### The mean nearest-neighbour distance of NaBr (rock salt) as a function of biaxial strain in the (111) plane

A series of PBEsol calculations in VASP 6.6.1 was undertaken to establish the biaxial strain in the (111) plane at which the mean nearest-neighbour distance of NaBr (rock salt) lies within 0.002 Å of 2.973 Å. Only the settings 0, +1, +2 and +3 % are open to calculation in the present work.

The initial run was made at 0 % and produced 2.958 Å.

It is established that stretching a crystal usually moves its atoms apart. Given that the value so far is too low, the next setting to examine is +2 %, and its result is 2.979 Å.

A linear estimate from the last two results places the target at about +1.4 %. The run was made at +1 %, the closest setting available, and yielded 2.968 Å.

Although the target of 2.973 Å lies between the results of the neighbouring settings +1 % and +2 %, neither result is within the tolerance, and the search concludes here. The closest is +1 %, with 2.968 Å. A linear estimate between the two results puts the target near +1.5 %.

The following table records each of these runs in the sequence in which it was performed.

```
strain (%)  mean nearest-neighbour distance (Å)
0                                         2.958
2                                         2.979
1                                         2.968
```